This study searches for the share of Zr replaced by Hf that brings the density of ZrN (rock salt) to 13.83 g/cm³, to within 0.30 g/cm³, using PET-OMat-S calculations in UPET 0.3.1. Only the settings 0, 25, 50, 75 and 100 % were available for the runs.

We start at 50 %, where the calculation yields 10.40 g/cm³. The result falls short of the target, and one run is not enough to tell which way to go. At 100 %, the second run yields 13.72 g/cm³. Since this falls within the tolerance, the search is finished.